In this part I wanted to find out at which strain along [001] under uniaxial stress the minimum direct gap of ZnCd3Te2Se2 (Cm) reaches 0.99 eV, within 0.01 eV. To answer this I ran calculations with r2SCAN in VASP 6.6.1. I could only run the calculations at -3, -2, -1 and 0 %.

At 0 %, where I began, the value came out as 0.95 eV. The starting setting was already at the limit of the range, and the value was too low, so only one direction was left to search. The run with -2 % gave 1.03 eV. From a linear estimate based on the last two runs, the target should be at about -1.0 %. I ran the closest available setting, -1 %, and got 0.99 eV. That is close enough to the target of 0.99 eV, and the search ended after three runs.